I want to find the biaxial strain in the (0001) plane at which ZnBeS2 (R3m) has a density of 3.449 g/cm³, within 0.008 g/cm³. For this, I run MS2 calculations in VASP 6.6.1. The protocol allows runs at -1.6, -0.8, 0, +0.8 and +1.6 % and at no other settings.

I begin with a run at 0 % and obtain 3.425 g/cm³.

The last run left the value too low. Given that stretching a crystal usually lowers its density, the next setting should be -0.8 %. With it I get 3.466 g/cm³. The search ends without a match. Neighbouring settings -0.8 % and 0 % bracket the target of 3.449 g/cm³, yet both results stay outside the tolerance. I record -0.8 % as the closest, with 3.466 g/cm³, and note that linear interpolation puts the target at about -0.47 %.